### Finding the biaxial strain in the (0001) plane at which SiC (P3m1) reaches a given minimum direct gap

Question: which biaxial strain in the (0001) plane gives SiC (P3m1) a minimum direct gap of 3.978 eV, to within 0.002 eV? Runs with GPAW at the HSE06@PBE level settle it. Prior to these runs, each structure was relaxed with PBEsol. The possible settings are -3.6, -2.4, -1.2 and 0 %, and no others.

The run at 0 % comes first and gives 3.985 eV. With the first run at an extreme setting and its value too high, the search can only continue to one side. -2.4 % gives 3.951 eV. The results at -2.4 % and 0 % enclose the target. At -1.2 %, between them, we get 3.979 eV. The target, 3.978 eV, is met within tolerance, and the search ends.